Among 15 crystals of space group P3m1, I looked for one with a maximum zone-centre phonon frequency without LO shift of 309.2 cm⁻¹ within 40.0 cm⁻¹, calculating the maximum zone-centre phonon frequency without LO shift with MACE-MPA-0 in MACE 0.3.16 for one candidate at a time. From earlier calculations, I compiled the mean nearest-neighbour distance of all candidates, as listed below.

```
candidate,mean nearest-neighbour distance (Å)
Zn7HgS8,2.372
FeNi2Rh,2.545
ZnBeCdS3,2.265
KErZnH6,1.932
Al5Ga2BN8,1.844
Fe2Co3Ni,2.492
CuAgIrMo,2.693
TiTa3Nb4C4,2.183
MgCdHg4O6,2.182
NbVN,2.062
ZnPbTeSe,2.724
NiPdPt,2.619
Al3CoNiCu,2.469
TiWN,2.103
Co3Ru2W,2.543
```

I chose candidates using a trend seen in earlier results for crystals of space group P3m1: those with a larger mean nearest-neighbour distance mostly have a lower maximum zone-centre phonon frequency without LO shift.

I started the search with FeNi2Rh, whose maximum zone-centre phonon frequency without LO shift came out as 264.8 cm⁻¹.

This is too low, so I turned to a crystal with a smaller mean nearest-neighbour distance: Fe2Co3Ni, whose mean nearest-neighbour distance is 2.492 Å. It gave 238.7 cm⁻¹.

For Fe2Co3Ni the value moved away from the target rather than toward it. The mean nearest-neighbour distance therefore does not account for everything, but I kept using it as a guide. Since the result is below the target, the next candidate was Al3CoNiCu, with a smaller mean nearest-neighbour distance of 2.469 Å. This gave 325.2 cm⁻¹.

This matches the target of 309.2 cm⁻¹ within the tolerance, so the search ended here after three runs.